### Adjusting pressure to reach a target mean nearest-neighbour distance in Bi2Se3 (R-3m)

We want the pressure at which Bi2Se3 (R-3m) has a mean nearest-neighbour distance of 2.8767 Å, to within 0.0030 Å. The runs below use PBE+D3(BJ) in VASP. For this question, the choice is limited to 0, 1.5, 3 and 6 GPa, since those are the only settings at which runs are possible.

Run 1 is at 0 GPa and yields 2.9055 Å. At this point the result is too high. It is known that pressure usually brings the atoms closer together. Following that, the next run uses 3 GPa, and the value there is 2.8765 Å. This falls inside the tolerance, so no further runs are needed. In total the search took two runs. For reference, interpolating between the runs puts exactly 2.8767 Å at about 2.98 GPa.